I want the mean nearest-neighbour distance of ZnAl2SnN4 (Pm) to come to 1.927 Å, within 0.002 Å, and I search for the biaxial strain in the (001) plane that achieves this with PBEsol calculations in GPAW 26.7.0. For this exercise, runs are possible at -1, 0, +1 and +2 % only.

Starting at 0 %, I obtain 1.924 Å.

With the value too low, I look at what we know: stretching a crystal usually moves its atoms apart. This points me to +1 %, and that run gives 1.932 Å.

The search ends without a match. The target of 1.927 Å lies between the results for 0 % and +1 %, which are neighbours, yet both miss the tolerance. I report 0 % as the closest, with 1.924 Å. Interpolating linearly between the two gives about +0.4 %.